Task: find which of 12 crystals that contain selenium has a band gap of 3.01 eV, within 0.10 eV. The band gap is calculated for one candidate at a time with PBE0@PBE in GPAW. Geometries were relaxed with PBE in a preceding step. Each candidate is listed with its known mean atomic mass:

| candidate | mean atomic mass (u) |
|---|---|
| Pb8Te3Se4S (P3m1) | 149.27 |
| Mg3Cd3Se4S2 (Cm) | 65.85 |
| Cd2PbSe2S (Imm2) | 103.67 |
| Cd4SeS3 (Cm) | 78.10 |
| MgZnCd2Se2S2 (Fmm2) | 67.07 |
| KNaLi2Se2 (P4mm) | 38.98 |
| Cd2SeSO8 (Amm2) | 38.65 |
| MgPb4Se2S3 (Cm) | 110.72 |
| Cd2PbSe2S (P-3m1) | 103.67 |
| MgSe (P6_3mc) | 51.64 |
| MgZnSeS (P3m1) | 50.18 |
| ZnCd2HgSe4 (Cm) | 100.83 |

Among crystals that contain selenium, earlier results show that a higher mean atomic mass mostly goes with a smaller band gap. This guides the choice of candidates.

KNaLi2Se2 comes first and gives 3.72 eV. To lower the result, Mg3Cd3Se4S2 is tried, with a higher mean atomic mass of 65.85 u. It gives 3.03 eV. This crystal is the one sought, and the search ends.